Tuning the lattice parameter c of Sc3GaO6 (R3) by share of Sc replaced by Al

To find the share of Sc replaced by Al that brings the lattice parameter c of Sc3GaO6 (R3) to 13.5791 Å (within 0.0500 Å), a series of SevenNet-0+D3(BJ) calculations was run in SevenNet 0.13.0. Runs are available only at 0, 33.3, 66.7 and 100 %.

Run 1 was made at 100 % and gave 13.1615 Å. The first run used the setting at one end of the range, and its value came out too low. Only settings on one side remain, so 66.7 % is next. It gives 13.3397 Å. On a linear estimate the target lies at about 22 %. Running at the nearest available setting, 33.3 %, yields 13.5586 Å. Since this is within tolerance, the search ends after three runs.

Run log, in chronological order:

```
share replaced (%)    c (Å)
100                 13.1615
66.7                13.3397
33.3                13.5586
```